Here the search runs over 12 crystals that contain indium: the aim is a minimum direct gap of 1.311 eV, within 0.100 eV, and each candidate is calculated on its own with G0W0@PBEsol in VASP. The structures used here come from an earlier relaxation with PBEsol, a different method from the one used for the values.

The candidates and their known values of mean atomic mass are these:

```
candidate           mean atomic mass (u)
ScInO3 (P6_3/mmc)                  41.55
AlGa4InP6 (R3)                     50.54
GaIn3P4 (P-43m)                    67.26
Ba2NbInO6 (P4/mmm)                 57.84
AlInAs2 (R3m)                      72.91
AlIn3N4 (P-43m)                    53.43
AlInSbP (Pmm2)                     73.63
GaInBi2O6 (P-6m2)                  69.85
YAl2InN4 (P3m1)                    39.21
GaInAg2O4 (P2/m)                   58.03
AlInO3 (P6_3/mmc)                  37.96
ScIn2N3 (P-3m1)                    52.77
```

Earlier results for crystals that contain indium show that those with a higher mean atomic mass mostly have a smaller minimum direct gap, which helps to guide the choice.

1. First up is AlInSbP: its minimum direct gap comes out at 0.768 eV.
2. That is too low, so the next candidate should have a lower mean atomic mass: GaIn3P4, with 67.26 u. It gives 1.345 eV.

This is the crystal being sought, so the search ends here.